Question for this entry: which of the 13 films with (11-20) faces that contain sulfur reaches an ionisation energy of 5.97 eV (within 0.05 eV)? Each candidate gets its own PBEsol calculation in VASP. Here is the mean nearest-neighbour distance of each candidate, as known from earlier work:

| candidate | crystal structure | film | mean nearest-neighbour distance (Å) |
|---|---|---|---|
| CdPbTeS(11-20) | R3m | 6.3 Å | 2.661 |
| MgCdSeS(11-20) | P3m1 | 10.4 Å | 2.476 |
| HgS(11-20) | wurtzite | 4.2 Å | 2.428 |
| ZnHgSeS(11-20) | R3m | 8.1 Å | 2.365 |
| Ge4SnTe2S3(11-20) | R3m | 4.0 Å | 2.514 |
| Mg3TeSeS(11-20) | P3m1 | 8.5 Å | 2.499 |
| Pb5SeS4(11-20) | R-3m | 4.2 Å | 2.708 |
| Pb2TeS(11-20) | R-3m | 4.4 Å | 2.778 |
| MgZn3CdS5(11-20) | R3m | 7.8 Å | 2.305 |
| Hf2SN2(11-20) | P6_3/mmc | 5.3 Å | 2.138 |
| Zn2Cd2S3O(11-20) | – | 8 Å, O at the surface | 2.154 |
| ZnHgS2(11-20) | P3m1 | 5.9 Å | 2.322 |
| Mg3ZnS4(11-20) | P-6m2 | 8.4 Å | 2.380 |

From what I have seen before for films with (11-20) faces that contain sulfur, the ionisation energy tends to fall as the mean nearest-neighbour distance rises. I pick candidates on that basis. The first candidate is Pb5SeS4(11-20), and its ionisation energy comes out as 4.82 eV. That falls short, so I went to a smaller mean nearest-neighbour distance with MgZn3CdS5(11-20) (2.305 Å): 6.15 eV. Linear estimate: mean nearest-neighbour distance about 2.360 Å. Nearest remaining: ZnHgSeS(11-20), 2.365 Å. Result: 5.71 eV. The linear estimate from the last two results is a mean nearest-neighbour distance of about 2.330 Å. The closest remaining candidate is ZnHgS2(11-20), at 2.322 Å, which gives 5.99 eV. ZnHgS2(11-20) meets the target with 5.99 eV, after four runs.